# Tuning the basal-plane Drude plasma energy of In2Ag (I4/mcm) through the pressure

At which pressure does the basal-plane Drude plasma energy of In2Ag (I4/mcm) reach 8.382 eV, within 0.008 eV? Calculations with PBEsol in the unnamed plane-wave code should answer this. Keep in mind that runs are restricted to 0, 1, 2 and 4 GPa.

The first run, at 0 GPa, gives 8.332 eV. We started at the end of the range, and the result came out too low. That leaves settings on one side only. Next is 2 GPa, which gives 8.415 eV.

The last two runs, joined by a straight line, point to about 1.2 GPa. So the next run is at 1 GPa, the nearest setting available, and it gives 8.377 eV. That is within the tolerance, so the search stops here.